**Finding the biaxial strain in the (001) plane that gives MgZn2O3 (Cm) a target volume per atom**

The target is a volume per atom of 11.77 Å³ for MgZn2O3 (Cm), within 0.02 Å³. We calculate with PET-OMAD-S in UPET to locate the biaxial strain in the (001) plane that gives it. Runs are available at -1.5, -0.75, 0, +0.75 and +1.5 % and at no other setting.

Our first run uses 0 % and returns 11.85 Å³.
With the value too high, the study turns to the side that the physics favours, because stretching a crystal usually gives it more volume. It runs −1.5 % and obtains 11.69 Å³.
A straight line through the two latest points meets the target near −0.75 %. At −0.75 %, the closest available setting, we obtain 11.77 Å³.
This is within the tolerance, so the search ends.